This section looks for the biaxial strain in the (10-10) plane that brings the minimum optical phonon frequency of AlInCu2O4 (P-3m1) to 46.09 cm⁻¹ within 2.00 cm⁻¹. Each run is a PET-OMAD-S+D3(BJ) calculation in UPET. The available settings are -2, -1, 0, +1 and +2 %. Nothing in between can be computed.

The first run, at 0 %, gives 39.44 cm⁻¹.

That is too low. One run does not tell us which way to go, so we make a second run at +2 %, which gives 50.95 cm⁻¹.

From the last two runs, a linear estimate puts the target at roughly +1.2 %. We run at +1 %, as close as we can get, and obtain 46.01 cm⁻¹.

That falls within the tolerance, so the search is finished.

For reference, here are all of the runs in the order they were carried out.

```
strain (%),min. optical phonon at Γ (cm⁻¹)
0,39.44
2,50.95
1,46.01
```